## Finding the biaxial strain in the (001) plane that gives BaSiO3 (Amm2) a desired mean nearest-neighbour distance

To find out which biaxial strain in the (001) plane gives BaSiO3 (Amm2) a mean nearest-neighbour distance of 1.882 Å, within 0.001 Å, we carry out a series of MACE-MPA-0 calculations in MACE. Calculations are available only at the following settings: -2, -1, 0, +1 and +2 %.

At -2 %, the first run gives 1.861 Å. The value so far is too low. Since stretching a crystal usually moves its atoms apart, the next setting to try is -1 %, which gives 1.868 Å. A linear estimate from the last two points puts the target near +1.0 %, so we run at +1 %, the closest setting, and obtain 1.882 Å. The result lies within the tolerance of the target value, so no further runs are needed.